**Volume per atom of CsRbZrCl6 (F-43m) as a function of strain along [110] under uniaxial stress**

For CsRbZrCl6 (F-43m), the strain along [110] under uniaxial stress is varied until the volume per atom is within 0.020 Å³ of 33.224 Å³. All runs use PBE in VASP 6.6.1. Runs exist for -1.6, -0.8, 0, +0.8 and +1.6 % only. Other settings are not covered.

The first run, at 0 %, gives 33.114 Å³.

Value so far: too low. Physically, stretching a crystal usually gives it more volume. The search therefore moves to +0.8 %, with the result 33.236 Å³.

This value meets the target within the tolerance, and the search is finished after two runs.

An exact value of 33.224 Å³ corresponds, by interpolation, to about +0.721 %.